**Which of the crystals of space group I4/mmm that contain nitrogen has the desired elastic constant C11**

Among 10 crystals of space group I4/mmm that contain nitrogen, the task is to identify a crystal whose elastic constant C11 equals 426 GPa within 7 GPa. Each candidate in turn is calculated with PET-OMAD-S in UPET 0.3.1. The formation energy of each candidate, known from earlier calculations, is listed in the table below.

| candidate | formation energy (eV/atom) |
|---|---|
| YAlIn2N4 | -0.61 |
| YSc4N5 | -2.01 |
| Sc4InN5 | -1.62 |
| Sc2GaN3 | -1.41 |
| Sc4AlN5 | -1.89 |
| Sc4GaN5 | -1.68 |
| Lu3InN4 | -1.17 |
| Ba2CaN2 | -0.37 |
| ZrTa2Nb2N5 | -1.31 |
| YAl2GaN4 | -0.94 |

The choice was guided by a trend seen in earlier results for crystals of space group I4/mmm that contain nitrogen, namely that a higher formation energy mostly comes with a lower elastic constant C11. The first calculation is made for Sc4GaN5 and gives 402 GPa. As this is below the target, the next candidate is Sc4AlN5, whose formation energy of -1.89 eV/atom is lower. Its calculation yields 425 GPa. This value meets the target within the tolerance, so this crystal is the one being looked for.